We search 13 crystals of space group Cc that contain sulfur for a crystal whose band gap is 1.72 eV to within 0.08 eV. Each candidate is calculated separately with PBE, using CP2K.

Earlier calculations provide the volume per atom of all candidates, listed here.

\begin{tabular}{lr}
\hline
candidate & volume per atom (Å³) \\
\hline
AlAgSeS & 23.443 \\
Al2S3 & 22.214 \\
Au2SiS3 & 26.842 \\
Au2SnS3 & 32.943 \\
ScBS2O & 15.049 \\
Ga2SeS2 & 23.829 \\
AlAuSeS & 23.879 \\
ScBSO2 & 12.690 \\
Zn4SnS6 & 22.572 \\
HfAu2S3 & 27.707 \\
AlCuSeS & 20.492 \\
Au2PbS3 & 35.044 \\
InHgAsS3 & 26.553 \\
\hline
\end{tabular}

For crystals of space group Cc that contain sulfur, earlier results suggest that the band gap is mostly smaller where the volume per atom is larger. We use this as a guide.

We start with InHgAsS3, which gives 0.77 eV.

The value is too low. Al2S3, whose volume per atom is smaller at 22.214 Å³, comes next and gives 2.75 eV.

From a straight line through the two most recent results, the target corresponds to a volume per atom of about 24.471 Å³. The closest remaining crystal is AlAuSeS (23.879 Å³), with a result of 1.72 eV.

This crystal therefore meets the target of 1.72 eV, and the search is complete.